## Finding a target effective electron mass among crystals that contain indium

We look for an effective electron mass of 0.115 mₑ, within 0.007 mₑ, among 13 crystals that contain indium. Each candidate is calculated separately. The method is LDA, the program GPAW. The atomic positions and cells had been relaxed with r2SCAN+D3(BJ) before these runs.

The band gap of every candidate is known from earlier calculations. Here they are.

```
candidate  structure  band gap (eV)
GaInSe2        P-3m1          0.302
In4Se3S           P1          0.929
Ga3InSe4        P3m1          0.478
GaIn3Se3S         Pm          0.348
AlGa2InO6         Cm          2.242
GaInS2        P6_3mc          0.829
In2SeS          Pnma          0.429
In4Se3S         C2/m          0.328
Ga2InSe3          Cm          0.421
GaInSeS2      Cmc2_1          1.248
In4SeS3           P1          1.018
Ga3InSe3S       P3m1          0.517
In3Se2S           Cm          0.360
```

Among crystals that contain indium, a larger band gap mostly goes with a larger effective electron mass. Earlier results show this. It guides our choice.

1. Our first choice is In4Se3S (C2/m). The calculated effective electron mass is 0.073 mₑ.
2. Too low. We need a larger band gap, so we take Ga3InSe3S (0.517 eV). It gives 0.117 mₑ.

This crystal meets the target of 0.115 mₑ. The search ends after two runs.